**Finding the strain along [001] under uniaxial stress that gives YC2 (I4/mmm) its wanted Fermi velocity**

For YC2 (I4/mmm), we search for the strain along [001] under uniaxial stress that yields a Fermi velocity of 9.99 ×10⁵ m/s within 0.03 ×10⁵ m/s, running PBEsol calculations in VASP 6.6.1. We restrict the runs to -3, -2, -1 and 0 %, and no intermediate settings are computed.

Starting at 0 %, we find 9.40 ×10⁵ m/s.

Because the opening run already sits at the end of the range and falls short of the target, the search can only continue in one direction. The next run uses -1 % and yields 9.59 ×10⁵ m/s.

Drawing a straight line through the two latest results puts the target near -3.1 %. At -3 %, the closest setting on offer, the result is 9.97 ×10⁵ m/s.

With this result inside the tolerance, the search concludes.